## Solving for the biaxial strain in the (0001) plane at which Si (P6_3/mmc) reaches a target density

The question is at which biaxial strain in the (0001) plane the density of Si (P6_3/mmc) reaches 2.230 g/cm³. A tolerance of 0.008 g/cm³ is allowed. Calculations with LDA in SIESTA answer it. The available settings are 0, +1.5, +3 and +4.5 %. No others can be used.

A run at +4.5 % comes first. It returns 2.172 g/cm³. The value so far is too low. We know that stretching a crystal usually lowers its density. The next setting is therefore +1.5 %. It gives 2.283 g/cm³. The linear estimate from the last two runs is about +2.9 %. We run the nearest setting, +3 %. The result is 2.227 g/cm³. This is within the tolerance. The search ends.

Each run described above appears once in the next table. The rows follow the order of the calculations.

| strain (%) | density (g/cm³) |
|---|---|
| 4.5 | 2.172 |
| 1.5 | 2.283 |
| 3 | 2.227 |